Target: density of 10.592 g/cm³ for TaAlCu (Amm2), within 0.020 g/cm³. Setting to vary: pressure. Calculations with PBEsol in the unnamed code. We can compute at 0, 2, 4 and 6 GPa and at no other settings.

First run at 2 GPa: 10.701 g/cm³.

0 GPa is next, because pressure raises the density and the value so far is too high. It gives 10.587 g/cm³. This is within the tolerance of the target. The search ends.